Calculations with PET-OMat-S in UPET are used to search 9 crystals of space group C2/m for one with a formation energy of -1.1841 eV/atom, within 0.0200 eV/atom. Only one candidate is calculated at a time.

The table below lists the mean nearest-neighbour distance of the candidates, taken from earlier calculations.

\begin{tabular}{lr}
\hline
candidate & mean nearest-neighbour distance (Å) \\
\hline
Sn4TeSeS2 & 2.9762 \\
SnPb4Se4S & 3.0312 \\
Zr2Ti2CoPt & 2.7039 \\
Au3Pd2 & 2.8385 \\
Sr2CaMgCu4As4 & 2.6427 \\
Ni2Pt2W & 2.6082 \\
Ta5VC6 & 2.2027 \\
Ti3Sn2Sb2 & 2.8052 \\
HfTaNb2N4 & 2.1885 \\
\hline
\end{tabular}

Earlier results for crystals of space group C2/m show that those with a larger mean nearest-neighbour distance mostly have a higher formation energy. This is used to guide the choice of the next candidate. The first candidate chosen is Au3Pd2. Its formation energy is calculated as -0.0997 eV/atom. This is too high, so a crystal with a smaller mean nearest-neighbour distance is taken next: HfTaNb2N4, whose mean nearest-neighbour distance is 2.1885 Å. It gives -1.1911 eV/atom. The crystal sought has thus been found, after two runs.